For MnN (zinc blende), the question was at which biaxial strain in the (110) plane its volume per atom would equal 9.20 Å³, to within 0.01 Å³. Runs with PBEsol in VASP were made to answer it. The calculations were restricted to the settings -2, -1, 0, +1 and +2 %, and no other values were accessible.

The first run, at 0 %, gave 9.30 Å³. Because stretching a crystal usually gives it more volume, and the value obtained so far was too high, the appropriate next setting was -2 %. It gave 9.20 Å³. The result lay within the tolerance of the target, so the search for 9.20 Å³ was complete after two runs.